**The biaxial strain in the (010) plane at which Ti3Al5 (Pmmm) reaches a given mean nearest-neighbour distance**

Goal: the biaxial strain in the (010) plane where Ti3Al5 (Pmmm)'s mean nearest-neighbour distance comes to 2.788 Å, within 0.002 Å. Calculations are done with PET-MAD-S 1.6 in UPET 0.3.1. The choice of setting is limited to 0, +1, +2 and +3 %.

The first run is at 0 %. It gives 2.756 Å. The value so far is too low. We know that stretching a crystal usually moves its atoms apart. So the next setting is +1 %. It gives 2.774 Å. A straight line through the last two runs reaches the target at about +1.8 %. The nearest available setting is +2 %. It gives 2.788 Å. The result is close enough to 2.788 Å. The search ends after three runs.